Our goal is a mean nearest-neighbour distance of 1.94 Å, within 0.03 Å, and the candidates are 9 crystals that contain aluminium. Each is calculated separately with MACE-MPA-0 using MACE 0.3.16.

The mean atomic mass is already known for every candidate, and the table below lists it.

| candidate | mean atomic mass (u) |
|---|---|
| Nb3AlCo8 (C2/m) | 64.76 |
| KAl9Co2 (P6/mmm) | 33.32 |
| AlGaAg2O4 (R-3m) | 47.06 |
| Al4Sn (I4/mmm) | 45.33 |
| ScAlInN3 (P3m1) | 38.13 |
| Al2InSb3 (Imm2) | 89.01 |
| Al3NiRhIr (P3m1) | 72.46 |
| AlGa4P2N3 (R3m) | 40.98 |
| SrZrAl2O6 (P-3m1) | 32.88 |

In earlier results for crystals that contain aluminium, a higher mean atomic mass has mostly been accompanied by a larger mean nearest-neighbour distance. We use this trend to decide which of the candidates to examine.

The first candidate is Al2InSb3, and its mean nearest-neighbour distance comes out as 2.71 Å. Because the last value is too high, the next candidate should have a lower mean atomic mass. Al4Sn, at 45.33 u, is chosen and yields 2.87 Å. With Al4Sn, the value moved away from the target rather than toward it. This shows that the mean atomic mass is not the only factor, and the search goes on. Being above the target, the result points toward a lower mean atomic mass, so we calculate SrZrAl2O6 (32.88 u) and find 1.93 Å. With that, the search is over, since this crystal matches the target within the tolerance after three runs.